This section searches 9 crystals of space group R32 that contain tin for an elastic constant C13 of 101 GPa, with a tolerance of 3 GPa. Each candidate is calculated in turn with MACE-MPA-0 using MACE 0.3.16.

The formation energy of the candidates, as obtained in earlier calculations, is summarised in the following table.

| candidate | formation energy (eV/atom) |
|---|---|
| SnSiO3 | -1.77 |
| CdSnO3 | -1.55 |
| Pd5Sn | -0.33 |
| Ni5Sn | -0.06 |
| CuSnO3 | -1.22 |
| Ta3Nb3Sn2 | -0.13 |
| Ag5Sn | -0.01 |
| In5Sn | 0.01 |
| ZnSnO3 | -1.66 |

Among crystals of space group R32 that contain tin, a higher formation energy mostly goes with a smaller value of elastic constant C13, according to earlier results. The search makes use of this. The calculation for CdSnO3, taken first, yields 90 GPa. The result lies below the target. The search therefore moves to SnSiO3, whose formation energy is lower at -1.77 eV/atom, and obtains 119 GPa. A straight line through the last two results places the target at a formation energy of about -1.63 eV/atom. Of the remaining candidates, ZnSnO3 comes closest with -1.66 eV/atom, and it gives 101 GPa. This crystal fulfils the condition, which concludes the search.